# What biaxial strain in the (001) plane brings CaBrCl (P2/m) to the wanted strain normal to the plane

We look for the biaxial strain in the (001) plane that brings the strain normal to the plane of CaBrCl (P2/m) to 1.64 %, allowing a deviation of 0.40 %. Each run uses PBE+D3(BJ) in SIESTA. Keep in mind that the crystal can be computed at -2.4, -1.2, +1.2 and +2.4 % only.

At +1.2 %, the first calculation gives -1.54 %.

The value so far is too low. Since a crystal that is stretched in a plane usually gets thinner across it, the next setting to try is -2.4 %, which gives 3.29 %.

A linear estimate based on the last two runs gives about -1.2 %. Running at the nearest setting, -1.2 %, yields 1.73 %.

This meets the target of 1.64 % within the tolerance, and the search ends.